Selecting films that contain aluminium by their ionisation energy: a worked example

Which of 12 films that contain aluminium has an ionisation energy of 6.26 eV, within 0.06 eV? The ionisation energy is calculated for one candidate at a time with HSEsol in VASP. All structures had first been relaxed with PBEsol. The properties were then calculated with another method. From earlier calculations, the band gap of every candidate is already known:

```json
[
  {"candidate": "AlGaInAs3(100)", "crystal structure": "Imm2", "film": "8.2 Å", "band gap (eV)": 1.6},
  {"candidate": "ScZnAlO4(11-20)", "crystal structure": "R3m", "film": "6.5 Å", "band gap (eV)": 4.2},
  {"candidate": "TaAlO4(001)", "crystal structure": "–", "film": "10 Å, O at the surface", "band gap (eV)": 4.5},
  {"candidate": "Al2PN(11-20)", "crystal structure": "P3m1", "film": "6.9 Å", "band gap (eV)": 2.4},
  {"candidate": "Al4SbAs2P(11-20)", "crystal structure": "R3m", "film": "10.2 Å", "band gap (eV)": 1.0},
  {"candidate": "AlSb(110)", "crystal structure": "zinc blende", "film": "8.7 Å", "band gap (eV)": 1.3},
  {"candidate": "Sc5Al5In10P4N16(010)", "crystal structure": "–", "film": "8 Å, P at the surface", "band gap (eV)": 2.1},
  {"candidate": "Al2CO(11-20)", "crystal structure": "P-6m2", "film": "3.5 Å", "band gap (eV)": 3.1},
  {"candidate": "GaAlSb2(11-20)", "crystal structure": "R3m", "film": "8.7 Å", "band gap (eV)": 1.2},
  {"candidate": "ScAl2Ga3N6(10-10)", "crystal structure": "P31m", "film": "14.5 Å", "band gap (eV)": 3.6},
  {"candidate": "Al3SbAs2(010)", "crystal structure": "Imm2", "film": "18.6 Å", "band gap (eV)": 1.1},
  {"candidate": "Al2InP3(11-20)", "crystal structure": "P3m1", "film": "7.9 Å", "band gap (eV)": 2.0}
]
```

For films that contain aluminium, earlier results give a useful rule: when the band gap is larger, the ionisation energy is mostly higher too. The choice below follows this rule.

First, Al2InP3(11-20) is calculated. The result is an ionisation energy of 6.09 eV.

Too low. Following the rule of thumb, we pick Sc5Al5In10P4N16(010), with a larger band gap of 2.1 eV. The result is 6.23 eV.

The value is within the tolerance. This crystal is therefore the one sought, and the search ends after two runs.